### Selection of a crystal with a prescribed volume per atom from crystals with the rock-salt structure

The aim is to identify, among 13 crystals with the rock-salt structure, a crystal whose volume per atom is 25.8 Å³ to within 0.8 Å³. Candidates are calculated one after another with rSCAN using VASP.

Listed below is the mean atomic mass of each candidate, which is known beforehand.

| candidate | mean atomic mass (u) |
|---|---|
| ScN | 29.5 |
| SnS | 75.4 |
| SnTe | 123.2 |
| TiN | 30.9 |
| ZrC | 51.6 |
| LaS | 85.5 |
| ZnSe | 72.2 |
| TiO | 31.9 |
| YAs | 81.9 |
| KF | 29.0 |
| AlP | 29.0 |
| GaN | 41.9 |
| PbSe | 143.1 |

The search draws on a tendency seen in earlier results for crystals with the rock-salt structure, where those with a higher mean atomic mass mostly also have a larger volume per atom.

For ZrC, the first crystal calculated, the volume per atom is 13.0 Å³. Too low, so the search moves to a higher mean atomic mass. SnTe, with 123.2 u, gives 32.4 Å³. A straight line through the last two results puts the target at a mean atomic mass of about 98.8 u. Of the remaining candidates, LaS comes nearest (85.5 u) and gives 25.4 Å³. This value lies within the tolerance, which identifies the crystal sought. The search stops after three runs.